Among 11 films with (110) faces, we look for one with an ionisation energy of 6.553 eV, to within 0.100 eV. Each candidate is calculated in turn with HSE06@PBE, using GPAW. The geometry of each crystal comes from an earlier relaxation with PBE. The following table lists the band gap for each candidate, taken from earlier calculations.

\begin{tabular}{lrrr}
\hline
candidate & crystal structure & film & band gap (eV) \\
\hline
HfGeTe4(110) & Cmc2\_1 & 7.7 Å & 0.983 \\
GeSe2(110) & I-42d & 8.6 Å & 2.420 \\
CdS(110) & zinc blende & 6.3 Å & 2.596 \\
LiI(110) & rock salt & 17.0 Å & 4.677 \\
BN(110) & zinc blende & 7.7 Å & 3.935 \\
Na2Se(110) & – & 10 Å, Na at the surface & 2.845 \\
LiGaS2(110) & I-42d & 10.0 Å & 3.817 \\
BaSe(110) & rock salt & 14.1 Å & 2.562 \\
LiInTe2(110) & I-42d & 6.9 Å & 2.384 \\
CaSeO3(110) & Pnma & 7.8 Å & 5.573 \\
SnPbTe2(110) & P4/mmm & 13.0 Å & 1.074 \\
\hline
\end{tabular}

We are guided by earlier results for films with (110) faces, in which those with a larger band gap mostly show a higher ionisation energy. We start with LiInTe2(110), which gives 5.968 eV. Since the value is too low, we pick a candidate with a larger band gap. That is Na2Se(110), at 2.845 eV, which yields 5.255 eV. Contrary to the rule of thumb, Na2Se(110) took us further from the target. The band gap alone does not decide the outcome, and we carry on. We are below the target, so we move to a larger band gap and take LiI(110) (4.677 eV). The result is 6.543 eV. The search is complete after three runs, since this crystal meets the requirement.